For IrPbAsP (P3m1), the biaxial strain in the (0001) plane is sought at which an in-plane stress of 1.996 GPa is obtained, with a tolerance of 0.300 GPa. All runs were carried out with PBEsol in VASP. Runs are possible at -2, -1, +1 and +2 % only, and no other settings were considered.

The first calculation, at +2 %, gives 2.749 GPa.

The last value was found to be too high. This points to the side of +1 %, because more stretching needs more tensile stress, and a value of 1.464 GPa was obtained with that setting.

The target of 1.996 GPa lies between the results for +1 % and +2 %, which are neighbouring settings, but neither result is within the tolerance. The closest is +1 %, with 1.464 GPa. Linear interpolation between the two results reaches the target at about +1.4 %.